**A crystal of required effective hole mass, sought among crystals of space group Cm that contain oxygen**

Candidates are drawn from 10 crystals of space group Cm that contain oxygen, and for each in turn the effective hole mass is calculated with PBEsol in CP2K 2026.2. The aim is a value of 1.56 mₑ, within 0.08 mₑ. Structural relaxation had been carried out earlier with r2SCAN. Values of the band gap from earlier calculations are given for each candidate in the table below.

```
candidate      band gap (eV)
ZrSi2GeO8              3.587
ZrHfTi2O8              2.659
ZrHfGe2O8              3.541
TaVMoO8                1.002
ZrSi4Ge2SnO16          2.574
Zr3Hf3S2N6O            1.205
ZrHfSi2O8              4.444
Ta4Nb2O15              2.742
Pb4TeSO10              1.650
Zr3Hf3SN6O2            1.255
```

For crystals of space group Cm that contain oxygen, earlier calculations indicate that the effective hole mass is mostly larger where the band gap is larger. The selection of candidates follows this trend. For ZrSi2GeO8, the first candidate, the effective hole mass comes out at 2.69 mₑ. The result exceeds the target. The next candidate is therefore Pb4TeSO10, whose band gap is smaller at 1.650 eV, and it yields 1.57 mₑ. With the target of 1.56 mₑ met within the tolerance, the search ends here, after two runs, with this crystal.